### Searching among crystals that contain silicon for a given longitudinal speed of sound

We are given 15 crystals that contain silicon and wish to find one whose longitudinal speed of sound lies within 0.200 km/s of 10.702 km/s. The longitudinal speed of sound is computed for a single candidate at a time, with MACE-MPA-0 in MACE.

The mean atomic mass of each candidate is already known and is given in the table below.

| candidate | mean atomic mass (u) |
|---|---|
| Y2Si2O7 (C2/m) | 31.45 |
| Ni6IrRuSi8 (Pm) | 54.38 |
| Si6GeSn (R3m) | 44.98 |
| HfSiCN (P4/mmm) | 58.15 |
| Zn2SiGeP4 (Pc) | 44.42 |
| ScNbSi2O8 (I-4m2) | 26.84 |
| ZrSi5N8 (R-3m) | 24.55 |
| TiTaSi (Pnma) | 85.63 |
| Ni2PdPtSi2Ge2 (Pm) | 77.54 |
| SiGe5Sb8 (Pm) | 97.52 |
| ZrTiMoSi6 (P2) | 44.84 |
| Pd3Ir3Si2Ge (P-6) | 113.86 |
| SiSn (wurtzite) | 73.40 |
| ZnAu2SiSe2S2 (C2) | 88.68 |
| Si3GePb2C6 (P31m) | 53.61 |

Earlier results for crystals that contain silicon show that those with a higher mean atomic mass mostly have a lower longitudinal speed of sound. We use this to guide the choice.

Take HfSiCN first. Its calculated longitudinal speed of sound is 6.531 km/s.

To bring the value up, we move to ScNbSi2O8, whose mean atomic mass of 26.84 u is lower. Its result is 8.744 km/s.

The target has not been reached, and so the next choice is ZrSi5N8, with a lower mean atomic mass (24.55 u). This gives 10.651 km/s.

So this is the crystal we were seeking, and no further candidates need be examined.